**Finding the biaxial strain in the (001) plane that gives La (fcc) a target product of resistivity and mean free path**

At what biaxial strain in the (001) plane does the product of resistivity and mean free path of La (fcc) come to 6.929 ×10⁻¹⁶ Ω m², within 0.020 ×10⁻¹⁶ Ω m²? To find out, we ran PBEsol calculations in VASP 6.6.1 at several settings. Because runs can only be done at -2, -1, 0, +1 and +2 %, the question has to be settled at one of these settings.

A first run at -2 % comes out at 6.720 ×10⁻¹⁶ Ω m².
The first run used the setting at the very end of the range, and its result came out too low. That leaves only the settings on one side of it, so the next run used -1 %, which gave 6.867 ×10⁻¹⁶ Ω m².
That moved in the right direction without reaching the target, so we continue to 0 % and get 6.925 ×10⁻¹⁶ Ω m².
With that, the result sits within the tolerance of the target, and the search closes after three runs.